The Young's modulus of crystals that contain lead and the search for a match

We look among 11 crystals that contain lead for a Young's modulus of 78.5 GPa, within 1.0 GPa. The Young's modulus is computed for a single candidate at a time, using EAM in LAMMPS.

Past calculations have worked out the mean nearest-neighbour distance for each of these crystals. The table below collects them.

| candidate | structure | mean nearest-neighbour distance (Å) |
|---|---|---|
| Cu3Pb | R-3m | 2.6040 |
| Au3Pb | Cu3Au type | 3.0502 |
| Al3Pb | Cu3Au type | 3.1229 |
| AgPb | P4/nmm | 2.9821 |
| Cu2Pb | I4/mmm | 2.7138 |
| Al2Pb | CdI2 type | 2.9192 |
| AgPb | CsCl type | 3.1096 |
| MgPb3 | Cu3Au type | 3.4039 |
| Ag3Pb | Cu3Au type | 3.0624 |
| AlPb3 | Cu3Au type | 3.3826 |
| Ag3Pb | Fm-3m | 2.9748 |

Earlier results give a useful hint, at least for crystals that contain lead. The mean nearest-neighbour distances and Young's moduli mostly move in opposite directions. So a candidate with a larger mean nearest-neighbour distance likely has a lower Young's modulus.

1. For Cu2Pb, the first candidate, the Young's modulus is 61.9 GPa.
2. To bring the value up, we need a smaller mean nearest-neighbour distance. Cu3Pb has 2.6040 Å and gives 78.5 GPa.

This is the crystal the search was looking for.